This search concerns W2TeS3 (Pmc2_1) and its volume per atom. The target is 18.767 Å³, with a tolerance of 0.020 Å³. The setting to vary is the strain along [100] under uniaxial stress, and the runs use PBE+D3(BJ) in VASP. The only settings that can be computed are -3.6, -2.4, -1.2 and 0 %.

The search starts at 0 %. The result is 19.245 Å³. The current value is too high. From physics, stretching a crystal usually gives it more volume. The search therefore moves to −2.4 %. This run gives 18.924 Å³. A linear estimate from the last two runs puts the target near −3.6 %. The closest setting that can be used is −3.6 %. The run there gives 18.761 Å³. The search is complete. At −3.6 % the result is 18.761 Å³, close enough to 18.767 Å³.

All runs from this section appear in the table below. They are given in the order in which they were made.

```
strain (%)	volume per atom (Å³)
0	19.245
-2.4	18.924
-3.6	18.761
```